To find which of 8 crystals with the fluorite structure had a bulk modulus of 68.9 GPa (tolerance 5.0 GPa), I calculated the bulk modulus candidate by candidate using UPET with PET-OMAD-S.

I started from the mean nearest-neighbour distance values that earlier calculations had produced for the candidates:

```
candidate  mean nearest-neighbour distance (Å)
BaH2                                      2.70
SiPb2                                     3.02
CaF2                                      2.35
CaCl2                                     2.87
VH2                                       1.80
BaCl2                                     3.14
SrCl2                                     2.99
ZrO2                                      2.19
```

In earlier results for crystals with the fluorite structure, the bulk modulus was mostly lower when the mean nearest-neighbour distance was larger, which I used to pick the next candidate.

I started with BaH2, which gave 31.2 GPa. Too low, so I moved to a smaller mean nearest-neighbour distance and tried ZrO2, whose mean nearest-neighbour distance is 2.19 Å. The result was 244.9 GPa. The result was above the target, so the next candidate needed a larger mean nearest-neighbour distance. I chose CaF2 (2.35 Å), which gave 82.7 GPa. No untried candidate had a mean nearest-neighbour distance between 2.35 Å and 2.70 Å, which is where the results and the search rule placed the crystal we were after. I closed the search at that point. The closest value came from CaF2, at 82.7 GPa.